Calculations with PBE in VASP 6.6.1 are used to find, among 9 crystals of space group Amm2, a crystal with a maximum atomic spin moment of 1.95 μB, within 0.06 μB. The candidates are treated one at a time.

Previous calculations have established the mean nearest-neighbour distance of each candidate. The table below presents these values.

```
candidate   mean nearest-neighbour distance (Å)
Cd3NiS4                                  2.4134
Fe3Ni2IrB6                               1.9770
Mn3Cu3Sn2                                2.6357
HfTiFe2H2                                1.8712
Rb3KNiHgO4                               2.2416
Zr3VCN3                                  2.2210
RbK3Ni2O4                                2.1369
Mn3Ni3Ge2                                2.5087
Co3Ni5B4                                 2.0742
```

As earlier results for crystals of space group Amm2 show, those with a larger mean nearest-neighbour distance mostly have a larger maximum atomic spin moment as well, and this relationship informs the order in which candidates are examined.

1. As the first candidate, RbK3Ni2O4 is calculated, yielding a maximum atomic spin moment of 1.21 μB.
2. Since the result falls short of the target, the next candidate is chosen with a larger mean nearest-neighbour distance. This is Mn3Ni3Ge2, with a mean nearest-neighbour distance of 2.5087 Å, and its calculation yields 2.24 μB.
3. Linear estimation from the two latest results indicates a mean nearest-neighbour distance of about 2.4040 Å. Of those remaining, Cd3NiS4 (2.4134 Å) is the nearest, and it gives 1.26 μB.

Judging from the results and the rule that guided the search, the wanted crystal should have a mean nearest-neighbour distance between 2.4134 Å and 2.5087 Å. Since no untried candidate falls in this range, the search stops at this point. In all, three runs were made. The closest was Mn3Ni3Ge2, at 2.24 μB, compared with a target of 1.95 μB.